Among 10 crystals that contain aluminium, the aim is to find one with a maximum zone-centre phonon frequency without LO shift of 367.92 cm⁻¹, within 10.00 cm⁻¹, calculating one candidate at a time with PET-OMat-S in UPET 0.3.1.

Listed in the following table is the mean nearest-neighbour distance of each candidate, as obtained in earlier calculations.

```json
[
  {"candidate": "Al2GaAs3 (Cmcm)", "mean nearest-neighbour distance (Å)": 2.496},
  {"candidate": "AlAgAu4 (P-6m2)", "mean nearest-neighbour distance (Å)": 2.714},
  {"candidate": "AlIn6As2N5 (R3m)", "mean nearest-neighbour distance (Å)": 2.231},
  {"candidate": "Ta5Al2C3 (R-3m)", "mean nearest-neighbour distance (Å)": 2.318},
  {"candidate": "AlGa5Sb3As3 (R3)", "mean nearest-neighbour distance (Å)": 2.549},
  {"candidate": "RbAlCuN2 (P-4m2)", "mean nearest-neighbour distance (Å)": 2.188},
  {"candidate": "LuAlN2 (I4_1/amd)", "mean nearest-neighbour distance (Å)": 2.050},
  {"candidate": "AlGa2TlP4 (Pm)", "mean nearest-neighbour distance (Å)": 2.408},
  {"candidate": "AlGa4As5 (Cm)", "mean nearest-neighbour distance (Å)": 2.489},
  {"candidate": "Ta4Al3Ru (Im-3m)", "mean nearest-neighbour distance (Å)": 2.782}
]
```

For crystals that contain aluminium, earlier results indicate that a larger mean nearest-neighbour distance usually comes with a lower maximum zone-centre phonon frequency without LO shift. The search uses this as a guide.

1. A first calculation for Al2GaAs3 yields 335.75 cm⁻¹.
2. Too low a result points to a smaller mean nearest-neighbour distance, and AlGa2TlP4, at 2.408 Å, is calculated next, yielding 398.38 cm⁻¹.
3. A straight line through the last two results puts the target at a mean nearest-neighbour distance of about 2.451 Å. Of the candidates left, AlGa4As5 comes nearest at 2.489 Å, and it gives 348.04 cm⁻¹.

Taken together, the three runs narrow the expected mean nearest-neighbour distance of the wanted crystal to the range between 2.408 Å and 2.489 Å, with 367.92 cm⁻¹ as the aim. None of the candidates not yet tried lies in that range, so the search stops here. The closest value obtained was 348.04 cm⁻¹, for AlGa4As5.